Screening of crystals that contain dysprosium for a target volume per atom

Among 15 crystals that contain dysprosium, the one with a volume per atom of 9.55 Å³, within 0.50 Å³, is sought. The volume per atom is calculated for one candidate at a time with PBE in VASP 6.6.1. The mean atomic mass of each candidate is already known and is listed in the following table.

| candidate | structure | mean atomic mass (u) |
|---|---|---|
| DyHo3Mn4P4 | Pmmn | 83 |
| Dy3GaNiS7 | P6_3 | 70 |
| DyV2Fe10 | Immm | 63 |
| Dy2Fe5Ge8 | P-3m1 | 79 |
| SmDy2Mn2Ge2 | Pbcm | 104 |
| Dy3Cr2Si2As | Cmcm | 90 |
| DyNiAs2 | P4/nmm | 93 |
| Dy3V2B2C3 | I4/mmm | 65 |
| DyFe9Ge4 | I4/mcm | 68 |
| Dy11V4Hg9 | Cmmm | 158 |
| DyMn3CoC | P6/mmm | 66 |
| DyMnB4 | Pbam | 43 |
| Dy4Mn2Ga5 | P2/m | 101 |
| CaDyCo3As4 | I4/mmm | 75 |
| DyCo4C4 | P4_2/n | 50 |

Among crystals that contain dysprosium, earlier results indicate that the volume per atom is mostly larger where the mean atomic mass is higher. This trend was used in selecting candidates. Starting with Dy3V2B2C3, a value of 13.99 Å³ is obtained. This result is too high, so a crystal with a lower mean atomic mass is taken next: DyMnB4, with a mean atomic mass of 43 u. It gives 9.56 Å³. This crystal is thus the one sought, and no further candidates were calculated. In total, two runs were made.